Our question concerns NbCoPb (half-Heusler): for which biaxial strain in the (110) plane is its band gap equal to 0.858 eV, within a tolerance of 0.002 eV? We answer it by calculation, using VASP with G0W0@PBE. These calculations start from crystal structures that had been relaxed with PBEsol. Only the settings 0, +1.5, +3 and +4.5 % are available for the calculations.

At +3 %, the calculated value is 0.765 eV. The result falls short of the target. With only one point, the right direction is unknown, so a second calculation follows at 0 %. It gives 0.863 eV. The runs at 0 % and +3 % lie on either side of the target. We therefore choose +1.5 %, which lies between them, and obtain 0.859 eV. Since this value is close enough to the target of 0.858 eV, the search is complete. It took three runs. Interpolating between the calculated points, we expect exactly 0.858 eV at about +1.52 %.

Each run mentioned in this section appears in the table below, in chronological order.

\begin{tabular}{lr}
\hline
strain (\%) & band gap (eV) \\
\hline
3 & 0.765 \\
0 & 0.863 \\
1.5 & 0.859 \\
\hline
\end{tabular}